The search is for one of 12 crystals that contain nickel with a Debye temperature of 350.55 K, give or take 8.00 K. Each candidate is calculated in turn with MACE-MPA-0 in MACE 0.3.16. The mean atomic mass of every candidate is already known:

\begin{tabular}{lr}
\hline
candidate & mean atomic mass (u) \\
\hline
Co2NiPdSi3Ge (Pm) & 55 \\
Ni2AuSn (P4/mmm) & 108 \\
NiPtSiGe (Pmc2\_1) & 89 \\
Fe5Co2NiPt2 (P2/m) & 85 \\
CrFeNiPt (Pmm2) & 90 \\
MgNiO2 (Fd-3m) & 29 \\
V6NiSi (Pm-3) & 49 \\
Cd2Co3Ni3C2 (Pmmm) & 60 \\
Ni2Ru2Si3Ge (Pm) & 60 \\
NiPd5Si3 (Amm2) & 75 \\
Ni2PdPt (Pmmm) & 105 \\
La2AlNiO6 (C2/m) & 46 \\
\hline
\end{tabular}

Earlier results for crystals that contain nickel offer a useful guide: those with a higher mean atomic mass mostly have a lower Debye temperature.

1. Ni2Ru2Si3Ge goes first, and its Debye temperature comes out at 478.96 K.
2. The result is above the target, so we turn to a crystal with a higher mean atomic mass, namely NiPtSiGe (89 u), which gives 341.11 K.
3. On a straight line through the last two results, the target falls at a mean atomic mass of about 87 u. So we try Fe5Co2NiPt2, the closest one left at 85 u, and get 358.03 K.

This is the crystal we were looking for.